### A search among crystals that contain hafnium for a chosen density of states near the Fermi level

Which of 13 crystals that contain hafnium has a density of states near the Fermi level of 0.483 states/eV per atom, within 0.010 states/eV per atom? The density of states near the Fermi level is calculated for one candidate at a time, with r2SCAN in VASP.

Earlier calculations give the mean nearest-neighbour distance of each candidate. The table lists them.

\begin{tabular}{lrr}
\hline
candidate & structure & mean nearest-neighbour distance (Å) \\
\hline
Hf2Ti3C2N3 & Imm2 & 2.17 \\
HfTaNbC3 & P3m1 & 2.25 \\
Hf2Cd & I4/mmm & 3.06 \\
Hf3MoN4 & Imm2 & 2.22 \\
HfTaNb2C4 & R3m & 2.25 \\
Hf4NbC3N2 & Imm2 & 2.25 \\
HfMo2 & cubic Laves & 2.82 \\
Zr2HfCrN4 & C2/m & 2.19 \\
HfTaGe & I4/mmm & 2.75 \\
HfMo3N4 & C2/m & 2.17 \\
HfWN & Cm & 2.12 \\
HfSi3Ge2C2 & Pm & 2.04 \\
HfNb3 & P-6m2 & 2.94 \\
\hline
\end{tabular}

Earlier results for crystals that contain hafnium show a trend. Those with a larger mean nearest-neighbour distance mostly have a higher density of states near the Fermi level. This guides the choice. First up: HfSi3Ge2C2, with a density of states near the Fermi level of 0.080 states/eV per atom. That is too low. So a crystal with a larger mean nearest-neighbour distance comes next: HfTaGe, whose mean nearest-neighbour distance is 2.75 Å. It gives 0.406 states/eV per atom. The linear estimate is a mean nearest-neighbour distance of about 2.92 Å. Nearest among the rest is HfNb3, with 2.94 Å. Its result is 1.286 states/eV per atom. A straight line through the last two results puts the target at a mean nearest-neighbour distance of about 2.77 Å. Of those left, HfMo2 comes nearest, at 2.82 Å. It gives 0.489 states/eV per atom. Close enough. This is the crystal with a result near 0.483 states/eV per atom, and no more candidates are needed.